The goal is the share of Nb replaced by Mo that brings the formation energy of Ta2Nb3WC3N3 (P31m) to −0.76 eV/atom, with a tolerance of 0.02 eV/atom. The runs use PBEsol in VASP 6.6.1. Only the settings 0, 33.3, 66.7 and 100 % are available for runs.

We start at 66.7 % and obtain −0.64 eV/atom. The value lies above the target. A single run gives no direction, so we try 33.3 % next and obtain −0.76 eV/atom. The result matches the target of −0.76 eV/atom within the tolerance, and the search stops after two runs.